Using VASP 6.6.1 with PBEsol, the search determines the strain along [111] under uniaxial stress at which the volume per atom of CoSi2 (fluorite) equals 12.468 Å³, within a tolerance of 0.004 Å³. The available settings are -0.5, 0, +0.5 and +1 %, and runs at any other setting are not possible.

A first calculation at +1 % yields 12.552 Å³.

The latest result is too high. The next setting is taken from the side indicated by the fact that stretching a crystal usually gives it more volume, so the search proceeds to 0 %, where the value is 12.495 Å³.

Following a straight line through the previous two runs, the target should lie near −0.47 %. The nearest setting that can be used is −0.5 %, and it yields 12.467 Å³.

This result lies within the tolerance around the target of 12.468 Å³, so the search stops here after three runs.